We look for an elastic constant C11 of 304 GPa, within 6 GPa, among 10 crystals that contain aluminium. Each candidate is calculated in turn with SevenNet-0 in SevenNet. The formation energy of each candidate is known from earlier calculations:

<table>
<tr><th>candidate</th><th>structure</th><th>formation energy (eV/atom)</th></tr>
<tr><td>La2ScAlO6</td><td>R-3</td><td>-3.441</td></tr>
<tr><td>Al2CoRh</td><td>Heusler</td><td>-0.857</td></tr>
<tr><td>AlCu2Ru</td><td>F-43m</td><td>-0.145</td></tr>
<tr><td>ScAlIn2N4</td><td>P3m1</td><td>-0.670</td></tr>
<tr><td>Ca2TaAlO6</td><td>Fm-3m</td><td>-3.061</td></tr>
<tr><td>Al4SbAs2P</td><td>R3m</td><td>-0.422</td></tr>
<tr><td>AlInSe3</td><td>R-3</td><td>-0.607</td></tr>
<tr><td>AlCoAgRu</td><td>F-43m</td><td>0.195</td></tr>
<tr><td>Al4NiAgRu2</td><td>R-3m</td><td>-0.529</td></tr>
<tr><td>Al3CoNiPt</td><td>P4mm</td><td>-0.758</td></tr>
</table>

To choose among the candidates, we use what earlier results show for crystals that contain aluminium: a higher formation energy mostly comes with a lower elastic constant C11.

Candidate 1 is Al2CoRh. The calculation gives 212 GPa. The value falls short, so the next choice is Ca2TaAlO6, with a lower formation energy of -3.061 eV/atom. It comes out at 306 GPa. The result is within the tolerance. This is the crystal we were searching for.